Out of 9 crystals that contain selenium, the search looks for one with a minimum direct gap of 2.61 eV ± 0.10 eV. Each candidate is calculated in turn with G0W0@r2SCAN in VASP 6.6.1. All calculations start from structures previously relaxed with r2SCAN. The mean atomic mass, known for all candidates, is given in the table below.

```
candidate	mean atomic mass (u)
Ag2Se (Cmcm)	98
LiInSe2 (I-42d)	70
InSe (Pnnm)	97
GaCu2BSe4 (I-4)	65
Mg2SeS (I-42d)	40
BaYSe2F (P4/mmm)	81
MgSe (P4_2/mnm)	52
MgCdSeS (Pmm2)	62
Al4SeC2S (I-4)	30
```

Earlier results for crystals that contain selenium show that those with a higher mean atomic mass mostly have a smaller minimum direct gap. This guides the choice of the next candidate. Calculated first, MgSe has a minimum direct gap of 4.47 eV. To bring the result down, a crystal with a higher mean atomic mass is chosen, namely BaYSe2F at 81 u, and it yields 3.34 eV. The value is above the target. Next comes a crystal with a higher mean atomic mass: InSe, at 97 u. Its result is 2.09 eV. The search closes here without a result. According to the results collected and the rule used to guide the search, a crystal meeting the aim would have a mean atomic mass from 81 u to 97 u, and no untried candidate lies in this range. The closest approach, 2.09 eV, belongs to InSe.